Search over strain along [0001] under uniaxial stress for CdS (wurtzite). Target mean nearest-neighbour distance: 2.516 Å within 0.001 Å. Each run is an LDA calculation in CP2K. The choice is limited to -2, -1, 0, +1 and +2 %. Runs at other settings are not possible.

Starting point: 0 %. Result: 2.512 Å. The result is too low. From physics, stretching a crystal usually moves its atoms apart. That points to +1 % as the next setting. +1 % gives 2.514 Å.

By a straight line through the last two results, the target lies near +2.0 %. +2 % is the closest setting available. It yields 2.516 Å. +2 % gives 2.516 Å, which meets the target. Three runs were needed.